Finding among crystals of the Cu3Au type a crystal with a target elastic constant C11

Out of 15 crystals of the Cu3Au type, the aim was to find one with an elastic constant C11 of 84.7 GPa, allowing 8.0 GPa. Candidates were calculated one after another with PBE in SIESTA.

Earlier calculations had given the formation energy for every candidate. These values are collected in the following table.

```
candidate  formation energy (eV/atom)
MnPt3                         -0.3848
TiZn3                         -0.2169
MgAu3                         -0.3897
Ni3Pt                         -0.0683
Fe3Pt                         -0.0927
TaIr3                         -0.6924
Cd3Cu                          0.0737
Ni3Si                         -0.4696
Fe3Pd                          0.0549
AlAu3                         -0.1895
Al3Ag                          0.0262
ZnAu3                         -0.1414
MnZn3                         -0.0754
FeNi3                         -0.0966
Al3Co                         -0.2071
```

The choice was guided by earlier results for crystals of the Cu3Au type: among them, a higher formation energy mostly came with a lower elastic constant C11.

Starting with MnZn3, we found an elastic constant C11 of 122.2 GPa.

The last value exceeded the target, so Al3Ag, with its higher formation energy of 0.0262 eV/atom, was calculated next, giving 137.1 GPa.

The rule of thumb failed for Al3Ag, whose result moved away from the target. Since formation energy evidently did not settle the matter alone, we carried on. Being too high, the result led to the choice of Cd3Cu, a crystal with a higher formation energy of 0.0737 eV/atom, which yielded 89.8 GPa.

This crystal met the target within the tolerance, and the search ended after three runs.